Screening films with (111) faces for a target ionisation energy

The question is which of 11 films with (111) faces has an ionisation energy of 4.524 eV, to within 0.200 eV. Candidates are calculated one after the other with HSE06@PBE in GPAW. Before these calculations, all structures had been relaxed with r2SCAN. For each candidate, earlier calculations provide the band gap. They are summarised below.

```json
[
  {"candidate": "Rb2TeCl6(111)", "crystal structure": "Fm-3m", "film": "18.3 Å", "band gap (eV)": 3.394},
  {"candidate": "Mg2Ge(111)", "crystal structure": "antifluorite", "film": "7.4 Å", "band gap (eV)": 1.162},
  {"candidate": "Rb2S(111)", "crystal structure": "antifluorite", "film": "9.0 Å", "band gap (eV)": 2.625},
  {"candidate": "Cs2SnCl6(111)", "crystal structure": "Fm-3m", "film": "17.9 Å", "band gap (eV)": 4.138},
  {"candidate": "CaF2(111)", "crystal structure": "fluorite", "film": "9.4 Å", "band gap (eV)": 8.739},
  {"candidate": "Mg3P2(111)", "crystal structure": "Pn-3m", "film": "10.4 Å", "band gap (eV)": 2.055},
  {"candidate": "Li2Se(111)", "crystal structure": "antifluorite", "film": "17.4 Å", "band gap (eV)": 3.990},
  {"candidate": "BaCl2(111)", "crystal structure": "fluorite", "film": "8.4 Å", "band gap (eV)": 6.609},
  {"candidate": "Li2O(111)", "crystal structure": "antifluorite", "film": "5.3 Å", "band gap (eV)": 4.182},
  {"candidate": "C(111)", "crystal structure": "diamond", "film": "10.3 Å, H-capped", "band gap (eV)": 3.437},
  {"candidate": "Cs2SeBr6(111)", "crystal structure": "Fm-3m", "film": "6.2 Å", "band gap (eV)": 2.998}
]
```

Among films with (111) faces, the band gap and the ionisation energy mostly rise together, according to earlier results. The search uses this relation. The first candidate is Cs2SnCl6(111). Its ionisation energy comes out as 7.791 eV. The value exceeds the target, so the search moves to a smaller band gap. The next candidate, Mg2Ge(111), has 1.162 eV. It yields 3.609 eV. The last two results define a straight line that meets the target at a band gap near 1.813 eV. The candidate Mg3P2(111), with 2.055 eV, comes closest. The calculation gives 4.624 eV. It meets the target of 4.524 eV within the tolerance. The search ends after three runs.